**Tuning the in-plane stress of W2TeSe3 (P3m1) by biaxial strain in the (0001) plane**

The question is at which biaxial strain in the (0001) plane the in-plane stress of W2TeSe3 (P3m1) reaches −6.13 GPa, within 0.60 GPa. Calculations with rVV10 in the unnamed code answer it. Runs are available only at -3, -1.5, +1.5 and +3 %.

Starting at +3 %, the calculation gives 5.05 GPa. The last result was too high. The next setting was chosen on the side indicated by a known effect. That effect is that more stretching needs more tensile stress. With −1.5 %, the value is −2.99 GPa. A linear estimate from the last two runs puts the target near −3.3 %. The closest setting is −3 %, which gives −6.35 GPa. The target of −6.13 GPa is reached within the tolerance. The search ends here after three runs.